## Matching a set elastic constant C44 within crystals of the CsCl type

Which of the 8 crystals of the CsCl type reaches an elastic constant C44 of 105.2 GPa, within 3.0 GPa, follows from calculations with vdW-DF-cx in SIESTA, run for one candidate at a time. Each candidate already has a calculated volume per atom from earlier work, listed here:

```json
[
  {"candidate": "AlCo", "volume per atom (Å³)": 11.5},
  {"candidate": "LuMg", "volume per atom (Å³)": 25.0},
  {"candidate": "FeRh", "volume per atom (Å³)": 13.2},
  {"candidate": "LuAu", "volume per atom (Å³)": 21.0},
  {"candidate": "MnCo", "volume per atom (Å³)": 11.2},
  {"candidate": "VMn", "volume per atom (Å³)": 11.5},
  {"candidate": "VRu", "volume per atom (Å³)": 13.3},
  {"candidate": "VFe", "volume per atom (Å³)": 11.5}
]
```

For crystals of the CsCl type, earlier results link a larger volume per atom to a lower elastic constant C44 in most cases. The choice of the next candidate follows this trend. Starting with FeRh, the search obtains 110.0 GPa. The result exceeds the target. The search moves to a larger volume per atom and takes VRu (13.3 Å³), which gives 107.0 GPa. This crystal meets the target of 105.2 GPa, so no further candidate follows.